To find the biaxial strain in the (11-20) plane at which the mean nearest-neighbour distance of NbSi2C3 (P3m1) is 1.9014 Å, within 0.0030 Å, I ran a series of calculations with PET-OMat-S in UPET. Bear in mind that the calculations can be set up at -3.6, -2.4, -1.2 and 0 % and at no other settings.

To begin with I tried 0 %, which gave 1.9411 Å. The value so far was too high, and since stretching a crystal usually moves its atoms apart, the next setting had to lie on the side that corrects this. I chose -1.2 %, which gave 1.9246 Å. From a linear estimate based on the last two runs, the target should lie near -2.9 %, so I went to the nearest available setting, -2.4 %, and got 1.9096 Å. A straight line through the last two runs reaches the target at about -3.1 %, and the nearest setting available is -3.6 %, which gave 1.8958 Å. The search ended without a match. The target of 1.9014 Å lies between the results for the neighbouring settings -3.6 % and -2.4 %, but neither comes within the tolerance. -3.6 % is the closer one, giving 1.8958 Å. Interpolating linearly between the two, the target would be reached at about -3.1 %.